My aim was to find the pressure for which the lattice parameter c of SiGeSn2 (R3m) comes to 20.91 Å with an accuracy of 0.01 Å. I did this with r2SCAN in VASP. Runs were possible only at 0, 0.5, 1 and 1.5 GPa, so I had to choose from these values.

For a starting point I chose 0 GPa. This gave 21.03 Å. The value so far was too high. Since pressure usually shortens the lattice parameters, I moved to 0.5 GPa, which gave 20.97 Å.

I drew a straight line through my last two results, which crosses the target near 1.00 GPa. The nearest setting available was 1 GPa, giving 20.92 Å. Because this result is within the tolerance of the target, I did not need any further runs.